Calculations with SevenNet-0 in SevenNet are used to find the pressure at which the density of SnPb4S5 (I4/mmm) equals 7.24 g/cm³ within 0.05 g/cm³. Only the settings 0, 2, 4 and 8 GPa are available for calculation, and no values in between can be run.

At 0 GPa, the first calculation gives 6.89 g/cm³. It is known that pressure raises the density. Because the current value is too low, the next run used 2 GPa and obtained 7.16 g/cm³.

Right direction, too small a step. The next run, at 4 GPa, gives 7.39 g/cm³. The search ends without a match. The target of 7.24 g/cm³ lies between the results for 2 GPa and 4 GPa, which are adjacent settings, yet both miss the tolerance. Of the two, 2 GPa comes closest with 7.16 g/cm³. Linear interpolation puts the target near 2.7 GPa.